### A target Sommerfeld coefficient among crystals that contain nickel

This section seeks, among 15 crystals that contain nickel, one whose Sommerfeld coefficient is 7.700 mJ/(K²·mol of atoms) within 0.500 mJ/(K²·mol of atoms). Each candidate is calculated in turn with PBEsol+DMFT in w2dynamics. Relaxed structures were taken from a prior step with PBEsol. DMFT describes the paramagnet at 600 K. From earlier calculations, the maximum instantaneous d-shell moment is available for every candidate. These values appear in the table that follows.

| candidate | structure | max. instantaneous moment of a d shell (μB) |
|---|---|---|
| NiAu2Sn | P4/mmm | 0.96 |
| Ga2CoNi | P4/mmm | 1.38 |
| CoNi | WC type | 1.65 |
| NiPt | P4/mmm | 1.06 |
| Mn2NiS4 | C2/m | 2.21 |
| Ti3NiS6 | R-3 | 1.51 |
| In4Ni | I4_1/a | 0.96 |
| NiCu | P-6m2 | 1.04 |
| Al2Ni | Immm | 0.96 |
| Fe3Co4Ni | P-6m2 | 2.22 |
| Ni5Cu3 | R-3m | 1.02 |
| NiS | rock salt | 1.07 |
| NiH3 | R-3c | 0.96 |
| BaNiS3 | P6_3/mmc | 1.03 |
| Ni2Ir7 | P-31m | 1.07 |

Among crystals that contain nickel, a larger maximum instantaneous d-shell moment has mostly gone with a larger Sommerfeld coefficient in earlier results, and the choice of candidates follows this.

First, Ti3NiS6 is calculated, giving a Sommerfeld coefficient of 1.027 mJ/(K²·mol of atoms). The result is too low, so the next candidate should have a larger maximum instantaneous d-shell moment: Mn2NiS4, at 2.21 μB, which gives 7.501 mJ/(K²·mol of atoms). Here the tolerance is met, and this crystal is the one that was looked for.